Step by step: setting the band gap of SiH5CBrN2Cl2 (Pmm2) with the pressure

At which pressure does the band gap of SiH5CBrN2Cl2 (Pmm2) reach 1.55 eV? We allow a tolerance of 0.02 eV and find the answer with HSE06@PBE calculations in GPAW. These calculations did not relax the structures themselves. The structures had already been relaxed with rev-vdW-DF2. We cannot choose any setting we like here. The only ones we can run are 0, 0.5, 1, 1.5 and 2 GPa.

We begin at 0 GPa. This first run gives 1.91 eV.

A value that is too high at an extreme setting narrows the search a good deal: only the settings on one side are left. Following this, we move on to 1 GPa. The calculation gives 1.67 eV.

A straight line through the last two runs reaches the target at about 1.50 GPa. The nearest setting available is 1.5 GPa, and it gives 1.56 eV.

This is close enough to the target of 1.55 eV, so the search ends after three runs.